Which of 10 crystals that contain carbon has a density of 6.9 g/cm³, within 0.2 g/cm³? We answer this by calculating the density with r2SCAN+D3(BJ)-ATM in the unnamed code, one candidate after the other.

To guide the choice, here is the mean atomic mass of every candidate, known before the search.

| candidate | structure | mean atomic mass (u) |
|---|---|---|
| BaC2 | C2/m | 54 |
| Ga4C3 | R-3m | 45 |
| WSiC2 | P3m1 | 59 |
| SnH9C3I | P2_1/m | 21 |
| H2C6S2I2O | P-1 | 31 |
| CdCN2 | R-3m | 38 |
| LiHgB2C2 | P-3m1 | 42 |
| HfWCN | P3m1 | 97 |
| CaC2 | C2/m | 21 |
| Zr2CN | P4/mmm | 52 |

The search is guided by a trend seen in earlier results for crystals that contain carbon. Those with a higher mean atomic mass mostly also have a higher density.

The search begins with WSiC2, whose density is 8.5 g/cm³.

That is too high, so the next candidate has a lower mean atomic mass: Zr2CN, with 52 u. It gives 6.9 g/cm³.

Its result is within the tolerance, so the search stops here with this crystal as the answer.